# Target formation energy within crystals that contain tungsten

The question is which of 13 crystals that contain tungsten reaches a formation energy of -0.482 eV/atom, within 0.090 eV/atom. Candidates are calculated one after another using r2SCAN in VASP. Earlier calculations give the mean nearest-neighbour distance of every candidate:

| candidate | structure | mean nearest-neighbour distance (Å) |
|---|---|---|
| Nb2PtW | Amm2 | 2.76 |
| NbWC | P3m1 | 2.15 |
| Li4V2WMoO8 | P-1 | 2.03 |
| Zr2AlWN4 | Cm | 2.09 |
| Nb3W3C2N4 | Cm | 2.17 |
| WS2 | P4_2/mnm | 2.38 |
| TiW7 | P2/m | 2.73 |
| AlIn5WO12 | P1 | 1.97 |
| TiW | Cmmm | 2.74 |
| V2WMoSi8 | Cmm2 | 2.55 |
| TaW2Si3Ge3 | I4mm | 2.65 |
| W3MoO12 | P4mm | 1.82 |
| Ta4WC5 | R-3m | 2.22 |

For crystals that contain tungsten, earlier calculations found a higher formation energy mostly where the mean nearest-neighbour distance is larger. The next candidate is picked on that basis.

A first calculation for AlIn5WO12 gives -2.123 eV/atom.

Since the value is too low, V2WMoSi8 is tried next for its larger mean nearest-neighbour distance of 2.55 Å. It gives -0.388 eV/atom.

Since the value is too high, WS2 is tried next for its smaller mean nearest-neighbour distance of 2.38 Å. It gives -0.471 eV/atom.

That matches the target of -0.482 eV/atom within the tolerance. Search done after three runs.